Screening crystals of space group R-3m for a target degree of spin polarisation near the Fermi level

Which of 9 crystals of space group R-3m has a degree of spin polarisation near the Fermi level within 2 % of 17 %? Candidates are calculated one by one with r2SCAN in the unnamed code. Before the present calculations, each structure was relaxed with PBEsol.

Known values of mean atomic mass for all candidates are listed here.

| candidate | mean atomic mass (u) |
|---|---|
| Al2Co3Cu3 | 52.7 |
| Mn2GaCo4Sn | 66.8 |
| Mn2GaCo4Pb | 77.8 |
| Mn2GaCo4Si | 55.4 |
| Co3Ru4 | 83.0 |
| Mn2GaCo4Ge | 61.0 |
| Fe2CoNi2 | 57.6 |
| FeCuSe2 | 69.3 |
| MnCoNi6 | 58.3 |

The candidates are crystals of space group R-3m. For such crystals of space group R-3m, earlier results link a higher mean atomic mass with a lower degree of spin polarisation near the Fermi level in most cases. The choice relies on this link.

Fe2CoNi2 is calculated first and gives 67 %.

The result is too high, so the next candidate has a higher mean atomic mass: Mn2GaCo4Pb, at 77.8 u. It gives 6 %.

The value falls short of the target, so the search moves to a lower mean atomic mass. FeCuSe2, at 69.3 u, gives 17 %.

The value falls inside the tolerance. This is the crystal the search was for.